# Selection by ionisation energy among films that contain gallium

PBEsol calculations in VASP, one candidate at a time, seek an ionisation energy of 7.14 eV (within 0.04 eV) among 12 films that contain gallium.

Values of band gap for the candidates, taken from earlier calculations:

| candidate | crystal structure | film | band gap (eV) |
|---|---|---|---|
| AlGa3AsP3(11-20) | R3m | 7.8 Å | 1.089 |
| GaIn4As5(100) | I-4 | 14.2 Å | 0.700 |
| NaLiGa2Te4(100) | I-4 | 6.8 Å | 1.354 |
| Ga3InSb2AsP(010) | Cm | 8.4 Å | 0.847 |
| AlGaIn3As5(11-20) | R3m | 4.2 Å | 1.574 |
| GaAs(110) | zinc blende | 4.0 Å | 1.513 |
| GaIn2As3(100) | Imm2 | 4.2 Å | 1.506 |
| AlGa5P6(010) | Cm | 17.3 Å | 0.947 |
| GaNO4(100) | I-4 | 6.8 Å | 2.455 |
| LiGaO2(100) | Pna2_1 | 13.5 Å | 1.980 |
| GaIn3N4(10-10) | – | 12 Å, Ga at the surface | 0.349 |
| Sc2GaN3(10-10) | – | 8 Å, Sc at the surface | 0.798 |

In earlier results for films that contain gallium, the ionisation energy is mostly higher where the band gap is larger. Candidates are chosen accordingly.

GaIn4As5(100) comes first and gives 4.69 eV.

Too low, hence a larger band gap. GaNO4(100), at 2.455 eV, gives 7.13 eV.

With the result inside the tolerance of the target, this crystal is the one sought. The search took two runs.